For La2ScGaO6 (Fm-3m), the question is which pressure brings the lattice parameter a to 7.726 Å within 0.010 Å. Calculations with PBEsol in VASP were used to find out. In practice, runs were possible at the following settings and no others: 0, 5, 10, 15 and 20 GPa.

I started at 0 GPa, which gives 7.886 Å. It is known that pressure usually shortens the lattice parameters. As the result up to this point was too high, this pointed towards 10 GPa, which gave 7.759 Å. The change was in the right direction but too small, so a run was made further along at 20 GPa, giving 7.655 Å. A linear estimate based on the last two runs gives about 13.2 GPa. The nearest available setting is 15 GPa, and there the result is 7.705 Å. Although 7.726 Å falls between the results for the adjacent settings 10 GPa and 15 GPa, neither result is within the tolerance, so no suitable setting was found. The best available is 15 GPa, which gives 7.705 Å. A linear estimate between the two places the target at about 13.1 GPa.

The table below lists all of the runs described above, in the order in which they were carried out.

| pressure (GPa) | a (Å) |
|---|---|
| 0 | 7.886 |
| 10 | 7.759 |
| 20 | 7.655 |
| 15 | 7.705 |